This search runs through 10 crystals of three elements to find a volume per atom of 14.952 Å³, allowing 0.300 Å³. Calculations with LDA in SIESTA are done for one crystal at a time. For all candidates, the mean atomic mass is known in advance. The values are as follows.

| candidate | mean atomic mass (u) |
|---|---|
| Al5Ni4Cu (P-6m2) | 43.3 |
| ScAlCu2 (Heusler) | 49.8 |
| InCuPd2 (P3m1) | 97.8 |
| PtSeS (P2_1/m) | 102.0 |
| GaInO3 (R32) | 46.5 |
| TaWO4 (Cmmm) | 71.5 |
| TaRuN2 (P3m1) | 77.5 |
| PdWGe2 (P2_1) | 108.9 |
| WMoO6 (P4cc) | 47.0 |
| TaSnSe4 (P-3m1) | 102.6 |

In earlier results for crystals of three elements, the mean atomic mass and the volume per atom mostly rise together: a higher mean atomic mass comes with a larger volume per atom. The search uses this.

1. Starting with GaInO3, the result is 11.020 Å³.
2. The value lies below the target. Next comes TaRuN2, which has a higher mean atomic mass, namely 77.5 u, and gives 12.076 Å³.
3. To raise the value, a candidate with a higher mean atomic mass is taken: PtSeS, at 102.0 u. The result is 18.294 Å³.
4. Since the value is too high, the search moves to a lower mean atomic mass. InCuPd2, with 97.8 u, gives 14.995 Å³.

The search is complete. This crystal is the one that was looked for.